**Searching crystals of space group R3 that contain silicon for a chosen elastic constant C11**

This search goes through 8 crystals of space group R3 that contain silicon to find one with an elastic constant C11 of 272.0 GPa, within 8.0 GPa. The elastic constant C11 is calculated with SevenNet-0 in SevenNet, one candidate at a time.

The table below collects the mean nearest-neighbour distance for all candidates, known from earlier calculations.

```
candidate,mean nearest-neighbour distance (Å)
Co6PdPtSi8,2.34
Ir4Si3Ge,2.48
TiNi8Si6Ge,2.37
Co8Si3Ge5,2.34
Si4GeSn3,2.52
Ni4Si3Ge,2.39
Si5Sn3,2.49
Mg2HfSiO6,1.90
```

Earlier results for crystals of space group R3 that contain silicon show that those with a larger mean nearest-neighbour distance mostly have a lower elastic constant C11. We can use this to guide the choice.

To start, we calculate Si5Sn3 and obtain 59.3 GPa.

That falls short, so the next candidate is Mg2HfSiO6, with a smaller mean nearest-neighbour distance of 1.90 Å. Its result is 323.0 GPa.

That is too high, so next is a crystal with a larger mean nearest-neighbour distance: Co6PdPtSi8, at 2.34 Å. It gives 272.8 GPa.

That value is close enough to the target of 272.0 GPa, and this crystal is the one the search was after. It took three runs.